# Finding the strain along [100] under uniaxial stress that gives SrPb (Cmcm) a set volume per atom

MACE calculations with MACE-MPA-0 guide the search. The target is a volume per atom of 37.382 Å³ for SrPb (Cmcm), within 0.030 Å³. We vary the strain along [100] under uniaxial stress. Our data set gives results at -1, 0, +1 and +2 % only.

The first run, at 0 %, gives 37.198 Å³. Here stretching a crystal usually gives it more volume. Our result is too low, so +2 % is the sensible next step. It yields 37.602 Å³. A straight line through the last two runs reaches the target at about +0.9 %. The nearest available setting is +1 %. It gives 37.397 Å³. This meets the target of 37.382 Å³. The search ends.